### A target Fermi velocity among crystals of the CdI2 type

Calculations with PBE in CP2K 2026.2 search 10 crystals of the CdI2 type for a Fermi velocity of 4.144 ×10⁵ m/s, within 0.100 ×10⁵ m/s. One candidate is calculated at a time. The geometries come from an earlier relaxation with PBE+D3(BJ). The mean atomic mass of each candidate is already known. It is listed below.

```
candidate  mean atomic mass (u)
VSe2                         70
MoS2                         53
TaS2                         82
RuS2                         55
PtTe2                       150
PdS2                         57
IrTe2                       149
VS2                          38
ZrTe2                       115
TiSe2                        69
```

For crystals of the CdI2 type, earlier results link a higher mean atomic mass with a higher Fermi velocity in most cases. The choice of the next candidate followed this rule. The search starts with PtTe2. The result is 5.767 ×10⁵ m/s. The value is too high. The search moves to a lower mean atomic mass. TaS2, with 82 u, gives 5.558 ×10⁵ m/s. The result is too high. The next crystal, VS2, has a lower mean atomic mass of 38 u. It yields 3.383 ×10⁵ m/s. A straight line through the last two results puts the target at a mean atomic mass of about 53 u. Of the remaining candidates, MoS2 comes nearest, with 53 u. It gives 3.884 ×10⁵ m/s. The last two results define a straight line. It reaches the target near a mean atomic mass of 61 u. PdS2, with 57 u, is closest. It yields 4.200 ×10⁵ m/s. The value for PdS2 is 4.200 ×10⁵ m/s, which meets the target of 4.144 ×10⁵ m/s. Five runs were needed.